# Which value of the strain along [110] under uniaxial stress gives BaTiO3 (cubic perovskite) the required band gap

Let us find the strain along [110] under uniaxial stress at which BaTiO3 (cubic perovskite) reaches a band gap of 2.15 eV, to within 0.01 eV. We try settings one at a time, calculating each with VASP at the r2SCAN level. For this exercise, a calculation can be done at -3.6, -2.4, -1.2 and 0 %, but not in between or beyond these values.

We start at 0 %. The result is 2.19 eV. We began at one end of the range and got a value above the target. The search can only continue in one direction now. Trying -2.4 % gives 2.11 eV. The last two runs define a straight line that meets the target at around -1.2 %. At -1.2 %, the closest setting, we get 2.15 eV. This meets the target of 2.15 eV within the tolerance, which took three runs in all.

All of the runs so far are collected in the following table, listed in the order they were made.

```json
[
  {"strain (%)": 0, "band gap (eV)": 2.19},
  {"strain (%)": -2.4, "band gap (eV)": 2.11},
  {"strain (%)": -1.2, "band gap (eV)": 2.15}
]
```